# Finding the biaxial strain in the (010) plane that gives YSc3AlN5 (Imm2) the density we want

The question here is simple: which biaxial strain in the (010) plane gives YSc3AlN5 (Imm2) a density of 4.54 g/cm³, to within 0.01 g/cm³? We answer it step by step with r2SCAN calculations in VASP. We are limited to a fixed set of settings here, namely -1.2, 0, +1.2 and +2.4 %, so no other values can be chosen.

Our first calculation is at 0 %. The result is 4.62 g/cm³. With the value currently too high, we can use the fact that stretching a crystal usually lowers its density. This points us to +2.4 %, which gives 4.47 g/cm³. Fitting a straight line to the last two runs puts the target at about +1.3 %. Running at the nearest available setting, +1.2 %, we obtain 4.54 g/cm³. That is close enough to the target of 4.54 g/cm³, and we can stop.